# Search among crystals of space group R3 for a crystal with a prescribed band gap

The aim was to identify, among 15 crystals of space group R3, a crystal whose band gap equals 0.7 eV to within 0.1 eV. Calculations at the LDA level were run with CP2K for one candidate at a time. The calculations were based on structures relaxed in advance with PBE. The mean atomic mass, already known for each candidate, is listed in the following table.

```
candidate  mean atomic mass (u)
AlIn3O6                    46.7
Cr3FeSi4                   40.5
MnCrO3                     31.0
TiFe2BiO6                  46.5
ZrTiNi2O6                  35.2
Al5In4Ni6                  63.1
Si3Ge3N8                   29.6
FeCu3Si4                   44.9
Cd2GeSnO6                  51.2
Mg2TiGeO6                  26.5
Y2ScAlO6                   34.6
AlGa3O6                    33.2
AlGaIn2O6                  42.2
Al7In2Ni6                  51.4
Sc2GaInO6                  37.0
```

Since, for crystals of space group R3, a higher mean atomic mass has mostly been accompanied by a smaller band gap in earlier results, candidates are chosen with this in view.

The search was started with TiFe2BiO6. Its band gap was found to be 0.0 eV. The value falls short of the target. Accordingly, Cr3FeSi4, whose mean atomic mass is lower at 40.5 u, was calculated next and yielded 0.0 eV. Since the last result was too low, a candidate with a lower mean atomic mass was taken. For ZrTiNi2O6 (35.2 u), 0.7 eV was obtained. This crystal meets the tolerance and is recorded as the result of the search, which required three runs.